The workflow calculates the band gap of 11 crystals that contain phosphorus, one at a time. It stops when a result lies within 0.2 eV of 1.4 eV. The calculations use TPSS in VASP. The structures used here come from a prior relaxation with r2SCAN.

The following table lists the mean atomic mass of the candidates, which is already known.

| candidate | mean atomic mass (u) |
|---|---|
| BiP3Te4Se2 (Imm2) | 97.0 |
| In7Sb3P4 (R3m) | 92.4 |
| Y2HgP2Br2 (R3m) | 85.7 |
| Al2AsP (Pm) | 40.0 |
| Li14P2N6O3 (P-3) | 11.6 |
| Al2Ga2SbAs2P (Fmm2) | 62.0 |
| AlPO4 (P6_422) | 20.3 |
| Ga7Sb3P4 (R3m) | 69.8 |
| Y2MgP2Br2 (R3m) | 60.6 |
| In6AsP2N3 (P3m1) | 72.3 |
| Al7Sb3P4 (R3m) | 48.4 |

Earlier results cover crystals that contain phosphorus. They show that a higher mean atomic mass mostly comes with a smaller band gap. The workflow uses this to pick candidates.

1. The first candidate is Ga7Sb3P4. Its band gap comes out as 0.0 eV.
2. The result lies below the target. The search moves to a lower mean atomic mass. The next candidate is Al2AsP, with 40.0 u. It yields 1.4 eV.

This crystal is the one that was looked for. The search ends here.